**The lattice parameter b of Mg3Zn4CdO8 (Pm) as we varied the pressure**

The question was at which pressure the lattice parameter b of Mg3Zn4CdO8 (Pm) would reach 6.6455 Å, within 0.0080 Å, and we answered it with PBE calculations in VASP. Only the settings 0, 3, 6 and 12 GPa are admissible for the calculations.

To begin with we ran at 0 GPa, and the result was 6.6966 Å. Since pressure usually shortens the lattice parameters, and our value was too high, we went to 6 GPa next. It came out at 6.6079 Å. The linear estimate from the last two runs put the target at about 3.5 GPa, so we went to 3 GPa, the nearest available setting. That gave 6.6493 Å. That landed within the tolerance, which ended the search.